# Biaxial strain in the (10-10) plane required for a given mean nearest-neighbour distance of HfTiN2 (P-6m2)

For HfTiN2 (P-6m2), the biaxial strain in the (10-10) plane is sought at which the mean nearest-neighbour distance equals 2.191 Å within 0.002 Å. All runs use CHGNet 0.3.0 in the chgnet package. Runs exist for -3, -2, -1 and 0 % only.

At 0 %, the starting point, the result is 2.222 Å.

At this point the value is too high. From physics, stretching a crystal usually moves its atoms apart, so −1 % comes next, with a result of 2.206 Å.

The last two runs, joined by a straight line, point to roughly −1.9 %. −2 % is the closest setting available and yields 2.192 Å.

That result meets the target of 2.191 Å within the tolerance, so no further runs are needed.